We seek the biaxial strain in the (001) plane for which the calculated strain normal to the plane of Ta2WS6 (Cm) equals 0.494 % within 0.050 %. All runs use PBE+D3(BJ) in VASP. Runs can be carried out at -2, -1, +1 and +2 %, and at no other setting.

We begin at +2 %, which yields -0.581 %. So far the value is too low. It is known that a crystal that is stretched in a plane usually gets thinner across it. The search therefore moves to -1 %, with the result 0.260 %.

From a linear estimate based on the last two runs, the target should be reached at roughly -1.8 %. The nearest available setting is -2 %, so the next run is made there. It gives 0.504 %. The target is reached within the tolerance after three runs, and the search ends here.